### Matching a wanted density within crystals of two elements

Which of 10 crystals of two elements has a density of 14.331 g/cm³, within 0.400 g/cm³? The density is calculated with r2SCAN+rVV10 in the unnamed code, one candidate at a time.

For all candidates, the mean atomic mass is known in advance. It is given below.

| candidate | structure | mean atomic mass (u) |
|---|---|---|
| FePt3 | Cu3Au type | 160.3 |
| ZrAg | P4/nmm | 99.5 |
| Cd4N | Pm-3m | 92.7 |
| HfO2 | P4_2/mnm | 70.2 |
| Y2O3 | Pbcn | 45.2 |
| PtRu5 | P-6m2 | 116.7 |
| WTe2 | P6_3/mmc | 146.3 |
| VTe2 | P6_3/mmc | 102.0 |
| BiBr3 | P2_1/c | 112.2 |
| SrO2 | I4/mmm | 39.9 |

The choice follows a trend seen in earlier results for crystals of two elements. Those with a higher mean atomic mass mostly have a higher density. The first candidate is HfO2. Its density comes out at 9.335 g/cm³. The value falls short of the target. A higher mean atomic mass is called for. PtRu5 has 116.7 u and gives 14.155 g/cm³. This meets the target of 14.331 g/cm³, so the search ends here.